To find out which biaxial strain in the (111) plane gives LiPb2IO6 (Fm-3m) a volume per atom of 13.4 Å³, within 0.1 Å³, we carry out a series of PBE calculations in VASP. Calculations are available only at the following settings: -3, -1.5, 0, +1.5 and +3 %.

We begin at 0 % and obtain 13.2 Å³. With the result too low, we can rely on a simple physical fact: stretching a crystal usually gives it more volume. The setting that this suggests next is +3 %, and it gives 13.7 Å³. A linear estimate from the last two points puts the target near +1.2 %, so we run at +1.5 %, the closest setting, and obtain 13.4 Å³. That is close enough to the target of 13.4 Å³, and the search stops.